**Among crystals of three elements: a crystal with a specified minimum direct gap**

Target: a minimum direct gap of 1.944 eV, within 0.100 eV, among 15 crystals of three elements. Each candidate is calculated in turn using r2SCAN in VASP. Structures come from an earlier relaxation with PBE. The mean atomic mass of each candidate is already known and is listed below.

```
candidate,mean atomic mass (u)
Al6GaAs7 (R3m),54
MgZn2O3 (Cm),34
SiGe6O8 (P6_3mc),39
Hf2GeN4 (P2_1/m),69
Ga2HgS4 (I-4),67
Sn2SeS (Pmn2_1),87
AgInTe2 (I-42d),119
Zn2TeSe (R3m),84
HfSn3O8 (Cmmm),55
Na2NiO2 (Cmc2_1),27
InBP2 (R3m),47
Al2GaN3 (Immm),28
Zn3CdTe4 (Amm2),102
YAlO3 (C2/m),33
LuGa3O6 (R3),48
```

Earlier results suggest that, within crystals of three elements, the minimum direct gap is mostly smaller where the mean atomic mass is higher. This informs the next choice.

First comes HfSn3O8. Its minimum direct gap is 2.275 eV. Above target. Next is Ga2HgS4, whose mean atomic mass is higher, at 67 u. It returns 1.891 eV. The result is close enough to the target, and the search among crystals stops here.